Choice of the biaxial strain in the (010) plane for a given mean nearest-neighbour distance of Ta3Nb3C2N4 (Pm)

This section finds the biaxial strain in the (010) plane that gives Ta3Nb3C2N4 (Pm) a mean nearest-neighbour distance of 2.095 Å. The tolerance is 0.001 Å. PET-OMat-S calculations in UPET are used. Runs are possible only at -1.5, -1, -0.5 and 0 %.

The search begins at 0 %, which gives 2.107 Å. The value so far is too high. Since stretching a crystal usually moves its atoms apart, the next setting is -0.5 %. It gives 2.100 Å. A linear estimate from the last two runs puts the target near -0.86 %. We run at -1 %, the closest setting, and get 2.095 Å. The target is met within the tolerance, and the search is complete.